This search finds the biaxial strain in the plane normal to [001] that gives ZnO (wurtzite) a shortest interatomic distance of 1.990 Å, within 0.001 Å. Each run is a PBE calculation in the unnamed code. Only the settings -3, -2.4, -1.8, -1.2, -0.6 and 0 % can be computed.

The search starts at 0 %, which gives 1.999 Å. The value so far is too high. Since stretching a crystal usually moves its atoms apart, the next run uses −1.8 %, which gives 1.985 Å. By a linear estimate the target lies at about −1.16 %. The run at −1.2 %, the nearest setting, gives 1.990 Å. This meets the target: at −1.2 %, the value is 1.990 Å, after three runs.